**Finding the biaxial strain in the (10-10) plane that gives SiGe (P3m1) the wanted density**

At what biaxial strain in the (10-10) plane does the density of SiGe (P3m1) come to 3.87 g/cm³, within 0.01 g/cm³? This is settled by calculations with the unnamed code using PBEsol. In practice this question can only be addressed at -1, 0, +1 and +2 %, since these are the only settings at which runs are possible.

A calculation at 0 % provides the starting value of 3.92 g/cm³. The result so far was too high, and since stretching a crystal usually lowers its density, the next run used +1 %, which gave 3.86 g/cm³. This lies within the tolerance, and the search ended there.